The aim was to identify the pressure at which InAs (zinc blende) has an elastic constant C11 of 85.8 GPa, within 0.9 GPa. To this end, PBEsol calculations were carried out with Quantum ESPRESSO. Only the settings 0, 1.5, 3 and 4.5 GPa could be sampled in the calculations.

A value of 79.0 GPa resulted from the initial run at 0 GPa.

The first run was performed at an end of the range of settings and fell short of the target. The remaining candidates therefore lay on one side only, and the calculation was repeated with 3 GPa, giving 91.8 GPa.

The target is reached at about 1.6 GPa according to a straight line through the last two results. At 1.5 GPa, the closest available setting, 85.6 GPa was found.

The target is thus reached at 1.5 GPa, with 85.6 GPa, after three runs in total.